# Search over strain along [111] under uniaxial stress for a target volume per atom of VFeCoGe (F-43m)

Calculations with PBE in GPAW are used to find the strain along [111] under uniaxial stress at which the volume per atom of VFeCoGe (F-43m) comes to 11.91 Å³, within 0.01 Å³. The choice of setting is confined to -2.25, -1.5, -0.75 and 0 %, as runs cannot be performed anywhere else.

A first run was made at 0 %, giving 11.95 Å³.

Because stretching a crystal usually gives it more volume, a value that is too high indicates on which side the next setting should lie. The run is therefore made with -0.75 %. It gives 11.91 Å³. As the target is reached within the tolerance, the search is stopped. Two runs were made in all.